# Screening crystals that contain antimony for a target effective electron mass

Among 10 crystals that contain antimony, a crystal with an effective electron mass of 0.22 mₑ, within 0.03 mₑ, was sought. Candidates were calculated one after another with r2SCAN in VASP 6.6.1. Values of the band gap for all candidates came from earlier calculations and are shown below.

```json
[
  {"candidate": "Al4GaSb2As3 (I-4m2)", "band gap (eV)": 1.0},
  {"candidate": "Al3Ga3SbAs3P2 (Cm)", "band gap (eV)": 1.1},
  {"candidate": "Li3SbO4 (P-43n)", "band gap (eV)": 3.1},
  {"candidate": "KSbF6 (Fm-3m)", "band gap (eV)": 6.5},
  {"candidate": "BSb (zinc blende)", "band gap (eV)": 0.9},
  {"candidate": "AlIn3SbAsP2 (Cm)", "band gap (eV)": 0.6},
  {"candidate": "Ba4Y2ScSbSe10 (Cm)", "band gap (eV)": 1.4},
  {"candidate": "AlGa5Sb6 (P3m1)", "band gap (eV)": 0.5},
  {"candidate": "LiSbS2 (P3m1)", "band gap (eV)": 0.7},
  {"candidate": "ZnSiSbAs (C2)", "band gap (eV)": 0.7}
]
```

Earlier results for crystals that contain antimony showed that those with a larger band gap mostly had a larger effective electron mass, and this guided the choice of candidates.

1. For the first candidate, Al4GaSb2As3, the calculation gave an effective electron mass of 0.18 mₑ.
2. The result was too low. A candidate with a larger band gap was therefore chosen, Al3Ga3SbAs3P2 at 1.1 eV, and it gave 0.21 mₑ.

It was thus the crystal the search had aimed at, and no further candidates were examined.